**Adjusting the strain along [1-100] under uniaxial stress to set the mean nearest-neighbour distance of SiGe3 (P-6m2)**

We determine, through calculations with MACE-MPA-0 in MACE, the strain along [1-100] under uniaxial stress at which the mean nearest-neighbour distance of SiGe3 (P-6m2) equals 2.4285 Å within 0.0006 Å. Runs were possible at -1, 0, +1 and +2 % and at no other settings, which limits the question to these points.

A first calculation at 0 % gives 2.4362 Å.

The value so far was too high. Because stretching a crystal usually moves its atoms apart, the next run used −1 %, which gave 2.4284 Å.

The result falls within the tolerance, which ends the search after two runs.

Between the calculated points, a value of exactly 2.4285 Å would correspond to about −0.99 %.